Among 17 crystals of four elements, one with an elastic constant C11 of 169 GPa ± 10 GPa is to be found. SevenNet-0 calculations in SevenNet are made for one candidate at a time. The mean nearest-neighbour distance of each candidate, known from earlier calculations, is listed in the table below.

| candidate | mean nearest-neighbour distance (Å) |
|---|---|
| Mg2ZnCdO4 (R-3m) | 2.176 |
| AlGaCu2O4 (P-3m1) | 1.899 |
| CoNiCuRu (I-4m2) | 2.559 |
| ZrHfVN3 (P3m1) | 2.181 |
| Si3GeSnC3 (R3m) | 1.964 |
| Ag2HgSiTe4 (I-42m) | 2.667 |
| Sc2FeBiO6 (R3) | 2.092 |
| NiPd2IrGe2 (P-4m2) | 2.450 |
| MgZnCd2S4 (R3m) | 2.452 |
| BeFeNiSi (F-43m) | 2.328 |
| Ti4CrFe2Cu (R3m) | 2.541 |
| MgAl4CuO8 (F-43m) | 1.937 |
| LuY2ClO4 (P4/mmm) | 2.348 |
| Sr2ZrHfS6 (P-3m1) | 2.661 |
| ZrHfTiN3 (P3m1) | 2.214 |
| LaAl2FeO6 (P4/mmm) | 2.003 |
| La6InHgC2 (P4/mmm) | 2.832 |

Earlier results for crystals of four elements show that those with a larger mean nearest-neighbour distance mostly have a lower elastic constant C11. This was used to guide the choice of candidates.

1. A first calculation for LaAl2FeO6 yields 329 GPa.
2. Since the value is too high, a larger mean nearest-neighbour distance is looked for. MgZnCd2S4 (2.452 Å) is chosen and gives 86 GPa.
3. Following a straight line through the last two results, a mean nearest-neighbour distance of about 2.299 Å should fit. BeFeNiSi, with 2.328 Å, is the nearest remaining and gives 225 GPa.
4. Fitting a straight line to the last two results gives a mean nearest-neighbour distance of about 2.378 Å. So LuY2ClO4 is next, at 2.348 Å. Its result is 166 GPa.

With this, the sought crystal is found, and no further candidates were calculated.